To find the pressure at which Nb3Sn (Pm-3n) attains a density of 9.51 g/cm³, within 0.02 g/cm³, we performed a series of PBEsol calculations with the unnamed code. Since runs are possible only at 0, 3, 6 and 9 GPa, the answer is restricted to these values.

The search started from 0 GPa, which gives a value of 9.08 g/cm³. It is known that pressure raises the density. As the current result was too low, this pointed to 6 GPa as the next setting, and the run there gave 9.37 g/cm³. The straight line defined by the last two results crosses the target at approximately 8.9 GPa, so the next run was made at 9 GPa, the nearest available setting. It yields 9.51 g/cm³. The run at 9 GPa meets the target with a value of 9.51 g/cm³, concluding the search after three runs.

The table below lists all of the runs described above in the order in which they were performed.

| pressure (GPa) | density (g/cm³) |
|---|---|
| 0 | 9.08 |
| 6 | 9.37 |
| 9 | 9.51 |